Out of 11 films that contain barium, the goal is one with a density of states near the Fermi level of 0.584 states/eV per atom, within 0.040 states/eV per atom. Candidates are calculated one after another with PBE in Quantum ESPRESSO. Here are the mean nearest-neighbour distances of the candidates, taken from calculations done before:

```
candidate          crystal structure                     film  mean nearest-neighbour distance (Å)
BaAgRhAs2(100)                 I-4m2                    4.4 Å                               2.5892
BaLaBi(010)                     Imm2                    7.8 Å                               3.4840
K2Ba3Sr3(11-20)                  R3m                    3.5 Å                               4.2641
BaCuRuAs2(100)                 I-4m2                    4.1 Å                               2.5193
Ba2InBi(110)                    Amm2                    5.4 Å                               3.3822
BaYAs(100)                    I4/mmm                    6.7 Å                               3.1487
Ba3SrBi2(100)                   Immm                    8.0 Å                               3.6000
Ba2Ca3Si10(11-20)                  –  10 Å, Ba at the surface                               2.6201
BaNi2As2(110)                   C2/m                   11.8 Å                               2.4988
Ba2Ca3N10(100)                     –   9 Å, Ba at the surface                               1.6123
Ba4Ca6N5(11-20)                    –   9 Å, Ba at the surface                               2.3686
```

A rule of thumb from earlier work on films that contain barium: where the mean nearest-neighbour distance is larger, the density of states near the Fermi level is mostly higher. This guides the choice here. Starting with BaCuRuAs2(100), the result is 0.698 states/eV per atom. Too high. A smaller mean nearest-neighbour distance should help, so Ba4Ca6N5(11-20) is next, with a mean nearest-neighbour distance of 2.3686 Å, and it gives 0.362 states/eV per atom. To bring the value up, the next candidate needs a larger mean nearest-neighbour distance. That is BaNi2As2(110), with 2.4988 Å, which gives 0.602 states/eV per atom. So this crystal is the one, found after three runs.